Our task is to locate the biaxial strain in the (001) plane that brings the mean nearest-neighbour distance of TiTa2VC4 (P2/m) to 2.173 Å, within 0.001 Å, by means of MACE-MPA-0 calculations in MACE. Calculations are available only at the following settings: 0, +1, +2 and +3 %.

A first calculation at 0 % gives a value of 2.164 Å.

As the value found so far is too low and stretching a crystal usually moves its atoms apart, the search continues with +1 %. The result at this setting is 2.173 Å. The result is within the tolerance, so the target of 2.173 Å is met and no further runs are needed.